### Search over pressure for a target volume per atom in In3Ni2 (P-3m1)

At which pressure does the volume per atom of In3Ni2 (P-3m1) come to 16.739 Å³, within 0.090 Å³? PBEsol calculations in VASP were used to find out. The available runs covered 0, 4, 8 and 16 GPa, and nothing in between or beyond.

The first run, at 0 GPa, gave 17.338 Å³.

It was known that pressure lowers the volume per atom. As the current value was too high, the search moved to 4 GPa, which gave 16.770 Å³. The tolerance was met, and the search ended here.